**Matching a wanted lattice parameter a within crystals with the rock-salt structure**

The target is a lattice parameter a of 4.6052 Å, within 0.0600 Å, and the candidates are 13 crystals with the rock-salt structure. Calculations with r2SCAN in VASP are run for one candidate after another.

For all candidates, the mean atomic mass is available before the search begins. The values are as follows.

```
candidate,mean atomic mass (u)
InSe,97
TiP,39
YHg,145
SnAs,97
InAu,156
MgSn,72
CuBr,72
ErSb,145
SnSb,120
SnBi,164
ZrC,52
NaF,21
BeSe,44
```

Previous results for crystals with the rock-salt structure point to a common trend, in which candidates with a higher mean atomic mass mostly have a larger lattice parameter a. This trend is used to pick the next candidate.

The search begins with InSe, which gives 5.8636 Å. To bring the value down, the next candidate should have a lower mean atomic mass. The choice is NaF, at 21 u, which gives 4.5821 Å. This crystal is the one that was looked for, so the search ends here.